**Which biaxial strain in the (001) plane gives MnFePdPt (Cmmm) the maximum atomic spin moment we want?**

At which biaxial strain in the (001) plane does the maximum atomic spin moment of MnFePdPt (Cmmm) reach 3.44 μB, within 0.01 μB? I answer this with PBEsol calculations in Quantum ESPRESSO. For this exercise, runs are possible at -2, -1, 0, +1 and +2 % only.

The first calculation is at 0 %. It gives 3.49 μB. Too high, but from one point I do not know which way to move. A second run at +1 % gives 3.54 μB.

I fit a straight line to the last two runs and read off about -1.0 %. The run at -1 %, the nearest available setting, gives 3.44 μB. That is close enough to 3.44 μB, and the search ends.

Here are all of these runs in one table, in the order I carried them out.

\begin{tabular}{lr}
\hline
strain (\%) & max. spin moment of an atom (μB) \\
\hline
0 & 3.49 \\
1 & 3.54 \\
-1 & 3.44 \\
\hline
\end{tabular}